**Reaching a set mean nearest-neighbour distance in Si3Ge3N8 (C2) by adjusting the strain along [001] under uniaxial stress**

For Si3Ge3N8 (C2), the strain along [001] under uniaxial stress is varied until the mean nearest-neighbour distance reaches 1.766 Å within 0.001 Å. Each run is a PET-OMat-S+D3(BJ) calculation in UPET 0.3.1. Results are available for -2.4, -1.2, 0, +1.2 and +2.4 %, and nowhere in between.

The search opens with a run at 0 %, which gives 1.763 Å. It is known that stretching a crystal usually moves its atoms apart. With the current value too low, the next setting is +2.4 %, and it gives 1.768 Å. Drawing a straight line through the last two results puts the target near +1.4 %. The closest setting on offer, +1.2 %, gives 1.766 Å. This is within the tolerance, so the search ends here.